# Screening films that contain gallium by ionisation energy

Which of the 11 films that contain gallium has an ionisation energy of 4.89 eV, give or take 0.03 eV? I checked one candidate at a time with r2SCAN calculations in the unnamed plane-wave code. The crystal structures were relaxed with PBE before these calculations.

Earlier calculations already give the band gap of every candidate, listed below.

```
candidate         crystal structure    film  band gap (eV)
GaIn2As2N(100)                 Imm2   5.9 Å          0.915
GaIn4As5(100)                  Imm2   8.6 Å          1.141
AlGaInBSb4(010)                  Cm  10.7 Å          0.736
GaInAs2(11-20)                  R3m   8.4 Å          1.248
Ga2SbAs(11-20)                  R3m   6.4 Å          0.357
Al2Ga3SbAs4(010)               Imm2   4.1 Å          1.424
GaAlSb2(11-20)                  R3m  13.2 Å          0.906
GaInO3(001)                    C2/m  11.9 Å          0.900
GaIn5As6(010)                    Cm  19.5 Å          0.559
GaInBAs3(11-20)                P3m1   3.9 Å          1.806
GaIn3As4(11-20)                 R3m  10.8 Å          0.928
```

The guide here was a trend from earlier results for films that contain gallium, in which a larger band gap mostly comes with a higher ionisation energy.

First up was Al2Ga3SbAs4(010), with a result of 5.18 eV. The value was above the target. Going to a smaller band gap meant GaInAs2(11-20), at 1.248 eV, which gave 5.20 eV. Contrary to the rule of thumb, GaInAs2(11-20) ended up further from the target, so other things besides the band gap matter too. Since the result was too high, I moved to a crystal with a smaller band gap, GaIn3As4(11-20) (0.928 eV), and got 5.12 eV. That is too high, so the next candidate needed a smaller band gap: AlGaInBSb4(010), with 0.736 eV. It gave 4.87 eV. That matches the target of 4.89 eV, so the search among the crystals ended here after four runs.